The question for GaAlAs2 (P3m1) is this: at which biaxial strain in the (0001) plane does its density come to 4.33 g/cm³, within 0.01 g/cm³? Calculations with AM05 in VASP will tell us. Here the choice is limited: a run can be performed at -2, -1, 0, +1 and +2 %, and at no other setting.

At −2 %, the first calculation gives a value of 4.62 g/cm³.

So far the result is too high. Physics tells us that stretching a crystal usually lowers its density, and following that hint we move to 0 %, where the value comes out at 4.47 g/cm³.

A linear estimate from the last two runs places the target near +1.9 %. The nearest setting we can use is +2 %, and there the calculation gives 4.33 g/cm³.

That falls within the tolerance, so no further runs are needed, and the search is complete after three runs.